## Determination of the biaxial strain in the (0001) plane at which SrZnCdAs2 (P3m1) attains a specified volume per atom

The question considered is which biaxial strain in the (0001) plane brings the volume per atom of SrZnCdAs2 (P3m1) to 24.48 Å³, with a tolerance of 0.04 Å³. It is answered by PBEsol calculations in VASP. Results exist for the settings 0, +1, +2 and +3 % only. Intermediate settings were not computed.

The first run, at 0 %, gives 23.59 Å³. As stretching a crystal usually gives it more volume, and the value obtained so far was too low, the search continued with +1 %. The result was 23.89 Å³. From the last two points, a linear estimate puts the target at roughly +3.0 %. The nearest setting is +3 %, where the result is 24.47 Å³. This value lies within the tolerance of the target, and the search stops after three runs.